The aim here is to find the biaxial strain in the (110) plane at which Ti2SnPbO6 (P4mm) attains a band gap of 0.82 eV, to within 0.01 eV. The answer comes from calculations with PBEsol, run in SIESTA. Before these calculations, the structures were relaxed with a different method, r2SCAN. Calculations are available only at the following settings: -1.5, -0.75, 0, +0.75 and +1.5 %.

Starting at 0 % gives a value of 0.86 eV. Because the value is above the target and its trend is not yet known, the next run is placed at -0.75 %. It gives 0.84 eV. A straight line through the last two runs reaches the target at about -1.50 %. The nearest available setting is -1.5 %, which gives 0.82 eV. This meets the target within the tolerance, and three runs were needed in all.

For reference, all of the runs discussed so far are collected in the following table, in the sequence in which they were made.

```
strain (%),band gap (eV)
0,0.86
-0.75,0.84
-1.5,0.82
```